A crystal with the wanted formation energy among crystals that contain lutetium

Here is the search for a formation energy of -2.66 eV/atom, within 0.10 eV/atom, among 14 crystals that contain lutetium. Each candidate was calculated in turn with MACE-MPA-0 in MACE 0.3.16.

Earlier calculations already give the volume per atom of every candidate, listed below.

```
candidate     structure  volume per atom (Å³)
LuNbPb2O6        P4/mmm                 14.66
Lu2Y2S3O3            C2                 20.13
La3Lu3Ga2O10       Fmm2                 14.24
Lu2YAlO6           I4/m                 12.13
Lu2AlGaO6          C2/m                 11.20
YbLuAl2O6         P-3m1                 11.65
LuGaPb             Imma                 25.26
Lu2GaInO6         P-6m2                 13.07
LuSc2TaO7        C222_1                 12.00
LuTe            WC type                 27.72
LuYAl2O6         P4/mmm                 10.00
NaLu2AgO4         I-4m2                 13.47
K2LaLuS4           C2/m                 27.23
Lu2In3N5           Immm                 12.98
```

Among crystals that contain lutetium, a larger volume per atom has mostly gone with a higher formation energy in earlier results. That steered which candidate I picked next.

First up was Lu2AlGaO6, with a result of -3.09 eV/atom.

That is too low, so the next candidate needed a larger volume per atom: NaLu2AgO4, with 13.47 Å³. It gave -2.68 eV/atom.

That puts it within the tolerance, so I stopped the search with this crystal.